Which of 11 crystals of space group Pmm2 has a minimum direct gap of 3.302 eV, to within 0.090 eV? We calculate the minimum direct gap one candidate at a time with PBE0@PBE in GPAW. The structures used here come from an earlier relaxation with rev-vdW-DF2.

For guidance, the table below gives the known mean atomic mass of each candidate.

| candidate | mean atomic mass (u) |
|---|---|
| In3B5N8 | 32 |
| Ge4Se3S | 70 |
| WMo3Te8 | 124 |
| GaB3As2N2 | 35 |
| Pb4Se3S | 137 |
| W3MoSe8 | 107 |
| LaTaPb2O6 | 83 |
| AlB3As2N2 | 30 |
| AlB3N4 | 14 |
| Pb4TeSeS2 | 137 |
| TaPb2BiO6 | 90 |

Earlier work on crystals of space group Pmm2 shows that their minimum direct gaps mostly fall as their mean atomic masses grow, so the mean atomic mass of a candidate is a fair guide to its minimum direct gap.

The first candidate is LaTaPb2O6, and its minimum direct gap comes out as 3.851 eV.

This is too high, so we go to a crystal with a higher mean atomic mass: W3MoSe8, whose mean atomic mass is 107 u. It gives 2.216 eV.

A linear estimate from the last two results places the target near a mean atomic mass of 91 u. The closest remaining candidate is TaPb2BiO6, with 90 u. It gives 3.325 eV.

The search ends here, since this crystal is the one sought.